We search 9 crystals of space group Pm-3m that contain oxygen for one with a minimum direct gap of 1.90 eV, within 0.10 eV, and calculate the minimum direct gap with HSE06@PBE in GPAW for one candidate at a time. Before these calculations, r2SCAN relaxes all crystal structures.

The following table gives the known mean atomic mass for each candidate.

| candidate | mean atomic mass (u) |
|---|---|
| Rb3BrO | 70 |
| K3AuO | 66 |
| K3BrO | 43 |
| K3IO | 52 |
| Li3BrO | 23 |
| Na3ClO | 24 |
| Ca3ZnO4 | 31 |
| Hf3SnO8 | 65 |
| ZrHf3O8 | 63 |

Among crystals of space group Pm-3m that contain oxygen, a higher mean atomic mass mostly goes with a smaller minimum direct gap, according to earlier results. The search uses this to pick candidates.

The search begins with ZrHf3O8. Its minimum direct gap is 5.36 eV. To bring the value down, we take Rb3BrO, a crystal with a higher mean atomic mass of 70 u. The result is 1.84 eV. This crystal meets the criterion, and the search closes.